**Finding a crystal with a given maximum zone-centre phonon frequency without LO shift among crystals that contain aluminium**

There are 11 crystals that contain aluminium to choose from. We want a maximum zone-centre phonon frequency without LO shift of 334.16 cm⁻¹, with a tolerance of 20.00 cm⁻¹. VASP 6.6.1 computes one candidate at a time with PBEsol.

Earlier calculations give the bulk modulus of each candidate. The table lists these values.

```
candidate    structure  bulk modulus (GPa)
Al2Ga2InSb5       Imm2                  51
Al4InN5           R-3m                 242
Al2Si2O7         Fd-3m                 268
Al5B3N8             Pm                 242
ScAl2InN4         P2/m                 223
AlAs          wurtzite                  72
Ti4AlSiN2        P-6m2                 178
Ti2Al5Co        P4/mmm                 125
Ba2TaAlO6       P4/mmm                 173
ScAl2InO6        P-3m1                 202
Al2In3As3P2        R3m                  66
```

Among crystals that contain aluminium, a higher bulk modulus mostly goes with a higher maximum zone-centre phonon frequency without LO shift. Earlier results show this. We use it to pick the next candidate.

The search begins with Al4InN5. It gives 786.10 cm⁻¹.

This is too high. So a crystal with a lower bulk modulus comes next. That is AlAs, with a bulk modulus of 72 GPa. It gives 356.99 cm⁻¹.

A straight line through the last two results puts the target at a bulk modulus of about 63 GPa. Among those left, Al2In3As3P2 comes nearest, at 66 GPa. It gives 433.54 cm⁻¹.

Al2In3As3P2 breaks the rule of thumb. Its result moved away from the target. The bulk modulus does not settle the matter alone. We keep searching. Since the result is too high, I moved to Al2Ga2InSb5, whose bulk modulus is lower at 51 GPa, and this gives 325.02 cm⁻¹.

Target reached: Al2Ga2InSb5 gives 325.02 cm⁻¹. In total, four runs were made.